## Finding the biaxial strain in the (0001) plane that gives SiC (wurtzite) a wanted density

Using PBEsol+D3(BJ) in SIESTA, the density of SiC (wurtzite) is calculated at several values of the biaxial strain in the (0001) plane until it comes to 3.071 g/cm³, within 0.008 g/cm³. The calculations are limited to 0, +1, +2 and +3 %, and no other settings are possible.

The first run, at +1 %, gives 3.177 g/cm³. Current value: too high. Because stretching a crystal usually lowers its density, the search moves toward +2 %. Result: 3.121 g/cm³. Drawing a straight line through the last two points puts the target near +2.9 %. We run at +3 %, the closest setting, and get 3.066 g/cm³. That is within tolerance: +3 % gives 3.066 g/cm³, after three runs in all.

Below is the full list of runs, in the same order as they were made.

```
strain (%),density (g/cm³)
1,3.177
2,3.121
3,3.066
```